# Screening of crystals that contain phosphorus for a target volume per atom

Which of 12 crystals that contain phosphorus has a volume per atom of 20.1 Å³, within 0.3 Å³, is determined by calculating the volume per atom for one candidate at a time with revPBE+D3(BJ) in VASP. Known values of mean atomic mass for all candidates are given in the following table.

```
candidate        structure  mean atomic mass (u)
AlInAsP               Pmm2                    62
Al3Ga2InAs3P3           Cm                    54
AlGaAsP                R3m                    51
AlP               wurtzite                    29
AlInBiP               Pmm2                    95
Al4AsP3              P-43m                    34
GaInP2               P-4m2                    62
Al2AsP               P-4m2                    40
Cu3SbP               P-6m2                    69
AlInSbP               Pmm2                    74
AlP            zinc blende                    29
Al3GaIn2As3P3           Cm                    58
```

A trend is known from earlier results for crystals that contain phosphorus: a higher mean atomic mass mostly goes with a larger volume per atom. It is applied here to guide the choice.

A value of 23.7 Å³ is calculated for the first candidate, AlInAsP.

A lower mean atomic mass is sought because the last value is too high. The candidate Al4AsP3 (34 u) is taken and gives 20.5 Å³.

With the result too high, AlP (wurtzite) is calculated next, as its mean atomic mass of 29 u is lower. The value obtained is 19.9 Å³.

This result is close enough to 20.1 Å³, and the crystal is taken as the one sought. In total, three runs were made.